The question is at which biaxial strain in the (010) plane the density of Ge4SnTe4Se (Cm) reaches 6.083 g/cm³, within 0.020 g/cm³. This can be answered with calculations using r2SCAN in VASP 6.6.1. The set of settings is fixed at -2, -1, 0, +1 and +2 %, and runs outside that set are not possible.

The first calculation is at +1 % and yields 5.807 g/cm³. The value so far is too low. Since stretching a crystal usually lowers its density, the next setting to try is -1 %, which gives 5.988 g/cm³. Fitting a straight line to the last two runs gives roughly -2.0 %. Taking the nearest available setting, -2 %, the result is 6.084 g/cm³. This is within tolerance. The answer is -2 %, with 6.084 g/cm³ against the target of 6.083 g/cm³, found in three runs.